### Screening crystals of space group Pmmm for a target bulk modulus

Among 12 crystals of space group Pmmm, we seek one whose bulk modulus equals 171.6 GPa within 4.0 GPa, evaluating the candidates one after another with MACE-MPA-0 in MACE 0.3.16. For each candidate, the volume per atom has already been calculated, and these values are collected in the following table.

| candidate | volume per atom (Å³) |
|---|---|
| Ga2Fe3Ag3 | 15.049 |
| Co3Cu | 11.218 |
| Y2InN3 | 14.289 |
| Ti4TaNbAl9Mo | 15.988 |
| Zr3NbO8 | 11.193 |
| Fe2PdPt | 14.073 |
| Ti4Al3Ga | 16.003 |
| Fe2Co3Pd3 | 13.181 |
| Mn2PdPt | 15.141 |
| NbVSi2 | 14.525 |
| TiNb3O8 | 11.910 |
| AlIn3N4 | 11.905 |

Earlier results for crystals of space group Pmmm show that those with a larger volume per atom mostly have a lower bulk modulus, and this guided the choice of candidates.

We begin with Ga2Fe3Ag3, which gives 103.2 GPa. To raise the result, we choose a crystal with a smaller volume per atom, AlIn3N4 at 11.905 Å³, which gives 187.8 GPa. The result is above the target, so Fe2Co3Pd3, with a larger volume per atom of 13.181 Å³, is calculated next and gives 172.0 GPa. Its value matches the target of 171.6 GPa within the tolerance, so this crystal is the one the search was looking for.